The volume per atom of ScAlO3 (R32) is to be brought to 9.996 Å³, with a tolerance of 0.010 Å³, by varying the strain along [0001] under uniaxial stress. All values are obtained from PBEsol calculations in Quantum ESPRESSO 7.5. Only a limited set of settings is available for the calculations, namely -2, -1, 0, +1 and +2 %.

The first run, at 0 %, gives 10.043 Å³. It is known that stretching a crystal usually gives it more volume. With the current value too high, the setting is therefore moved to -2 %, and 9.941 Å³ is obtained. The linear estimate from the last two runs is about -0.9 %. Since -1 % is the nearest available setting, it is chosen, and it gives 9.993 Å³. Since this lies within the tolerance, no further run is needed.